The question is at which biaxial strain in the (0001) plane the minimum direct gap of AlInO3 (R3m) reaches 2.57 eV, within 0.03 eV. Calculations with PBE in VASP answer it. Calculations can be performed at -2.4, -1.2, 0, +1.2 and +2.4 % and at no other setting.

A first run at 0 % gives 2.27 eV.

The value is too low. A single run cannot show the direction. So a second run is made at -2.4 %, giving 2.56 eV.

This lies within the tolerance. The search ends after two runs.